The question is at which biaxial strain in the (001) plane the minimum direct gap of SiO2 (C2/c) reaches 5.59 eV, within 0.01 eV. Calculations with PBE in GPAW answer it. Runs could be performed at -2.25, -1.5, -0.75 and 0 % and at no other settings.

The first run, at 0 %, gives 5.55 eV.

The first run, at the extreme end of the available settings, gives a value below the target, so only the settings on one side remain. The next is -0.75 %, which gives 5.59 eV. This lies within the tolerance, and the search ends after two runs.